The task is to find the pressure at which SnPbO3 (cubic perovskite) has a lattice parameter a of 4.072 Å, within 0.004 Å. The calculations use SevenNet-l3i5 in SevenNet. The available settings are limited to 0, 3, 6 and 9 GPa.

The first run is at 0 GPa and gives 4.126 Å. So far the value is too high. It is known that pressure usually shortens the lattice parameters. This points to 3 GPa as the next setting. The result is 4.097 Å. The linear estimate from the last two runs is about 5.6 GPa. The next run uses the nearest available setting, 6 GPa, and gives 4.071 Å. This lies within the tolerance. The search ends after three runs.